## Finding the biaxial strain in the (010) plane that gives WGeO4 (Pnna) the wanted minimum direct gap

For WGeO4 (Pnna), we search for the biaxial strain in the (010) plane that gives a minimum direct gap of 1.78 eV, within 0.01 eV. Each run uses PBE in CP2K 2026.2. Only -1, -0.5, 0, +0.5 and +1 % are available as settings for the runs.

We start at +0.5 % and get 1.86 eV. The value is too high. With only one run we cannot tell the direction, so a second run at +1 % follows and gives 1.92 eV. From the last two runs, a linear estimate gives about -0.17 %. The nearest setting we can use is 0 %, and it gives 1.78 eV. With this result inside the tolerance, the search is complete.